Among 8 crystals of space group F-43m that contain oxygen, one with a density of 7.2 g/cm³ within 0.1 g/cm³ is sought. PBE calculations in Quantum ESPRESSO 7.5, one candidate at a time.

Each candidate with its mean atomic mass, known beforehand:

```
candidate   mean atomic mass (u)
SrZrTiSnO6                    44
ZrSiO4                        31
SrLaNbZnO6                    48
ZnAl4CdO8                     30
SrLaTaZnO6                    57
Ni4SiGeO8                     33
SrHfNbPbO6                    66
KLiTi4O8                      26
```

Earlier results for crystals of space group F-43m that contain oxygen show that a higher mean atomic mass mostly goes with a higher density. This guides the choice of candidates.

1. The first candidate, ZnAl4CdO8, gives 4.7 g/cm³.
2. Below the target, so a higher mean atomic mass is tried next. SrLaNbZnO6, at 48 u, gives 6.1 g/cm³.
3. By a straight line through the last two results, the target lies near a mean atomic mass of 62 u. SrHfNbPbO6, at 66 u, comes nearest and gives 7.9 g/cm³.
4. Linear estimate for mean atomic mass: about 59 u. Next SrLaTaZnO6, the nearest remaining at 57 u: 7.2 g/cm³.

Close enough to 7.2 g/cm³, so this is the crystal sought.